**Number of layers and the effective hole mass of BN (Fmm2)**

At which number of layers does the effective hole mass of BN (Fmm2) reach 0.696 mₑ, within 0.008 mₑ? rev-vdW-DF2 calculations in VASP answer this. The entries for this crystal cover 1, 2, 3 and 5 layers and no other settings.

A first calculation at 5 layers yields 0.922 mₑ. A value above the target at the end of the range leaves only one direction open. The run with 3 layers comes next and gives 0.694 mₑ. The result meets the target of 0.696 mₑ within the tolerance. The search is complete.